The strain along [001] under uniaxial stress at which Rb (bcc) reaches a given volume per atom

The runs below search for the strain along [001] under uniaxial stress that gives Rb (bcc) a volume per atom of 84.82 Å³, allowing 0.02 Å³ either way. They were done with PBEsol in GPAW 26.7.0. The settings covered by the runs are 0, +1, +2 and +3 %. No other settings can be checked with this data.

A first run is made at 0 %. It gives 85.25 Å³. The first run used a setting at one end of the available range, and its value came out too high. Only settings on one side of it remain, so the next run uses +2 %. It gives 84.94 Å³.

From a straight line through the last two points, the target lies at about +2.8 %. The run at +3 %, which is closest to that, gives 84.82 Å³. This meets the target of 84.82 Å³ within the tolerance. The search took three runs in total.